The mean nearest-neighbour distance of Ce (fcc) should come to 3.6187 Å, within 0.0200 Å. I searched for the share of Ce replaced by La that does this, using PBEsol in VASP. Keep in mind that the settings are limited to 0, 12.5, 75 and 100 %.

The first run, at 0 %, gave 3.2293 Å. The value from the first run was too low, and that run already used an extreme setting. So the search can only go one way. 12.5 % comes next and gives 3.2650 Å. Still short of the target, though the direction was right. I tried 75 % next. The result was 3.5230 Å. From the last two runs, a linear estimate gives roughly 98 %. So I ran 100 %, the nearest setting. That gave 3.6254 Å. This lies within the tolerance of the target. The search took four runs.